### Screening of crystals of space group P1 that contain nitrogen for a target band gap

Which of 11 crystals of space group P1 that contain nitrogen has a band gap of 1.411 eV, within 0.080 eV, is determined by calculating the band gap for one candidate at a time with PBEsol in VASP.

The table below lists the mean nearest-neighbour distance of each candidate, taken from earlier calculations.

```
candidate      mean nearest-neighbour distance (Å)
Ga6AsP3N2                                   2.1035
Ta3NbN4O4                                   2.0185
Mg4SiGe3N8                                  1.8773
TiGe3N4O2                                   1.7959
Zn4Si2GeSnN8                                1.8540
ScGa2InN4                                   1.9921
Zn6AlGa2BN8                                 1.8035
YSc2GaN4                                    2.1305
Si6GeSn5N16                                 1.7968
Mg3CdSi2Ge2N8                               1.8642
Ti2SiGeN4O2                                 1.7482
```

Earlier results for crystals of space group P1 that contain nitrogen show that those with a larger mean nearest-neighbour distance mostly have a smaller band gap. For crystals of space group P1 that contain nitrogen, this is used to guide the choice. For Si6GeSn5N16, the first candidate, a band gap of 1.705 eV is obtained. With the result too high, Mg3CdSi2Ge2N8 is calculated next, as its mean nearest-neighbour distance of 1.8642 Å is larger. The value obtained is 2.447 eV. The value obtained for Mg3CdSi2Ge2N8 moved in the wrong direction, so the mean nearest-neighbour distance alone does not decide the outcome. Further candidates are calculated. As the last value lies above the target, Ta3NbN4O4, with a larger mean nearest-neighbour distance of 2.0185 Å, follows. It yields 1.727 eV. From a straight line through the two most recent points, a mean nearest-neighbour distance of about 2.0862 Å is expected to meet the target. Among those left, Ga6AsP3N2 (2.1035 Å) is nearest, and its result is 1.425 eV. This result is close enough to 1.411 eV, and the crystal is taken as the one sought. In total, four runs were made.